# Finding the pressure that gives SrO (rock salt) a chosen density

We want the density of SrO (rock salt) to come to 5.625 g/cm³, give or take 0.030 g/cm³, by changing the pressure. Each run is a calculation with PBEsol in CP2K. Only the following settings are available for runs: 0, 4, 8, 12 and 16 GPa.

Starting at 16 GPa, we find 5.755 g/cm³. At this stage the value is too high. Physics helps with the next step: pressure raises the density. We therefore choose 12 GPa, which gives 5.606 g/cm³. This result is close enough to the target of 5.625 g/cm³, and we stop here after two runs. Interpolated between the runs, the value would equal 5.625 g/cm³ at roughly 12.51 GPa.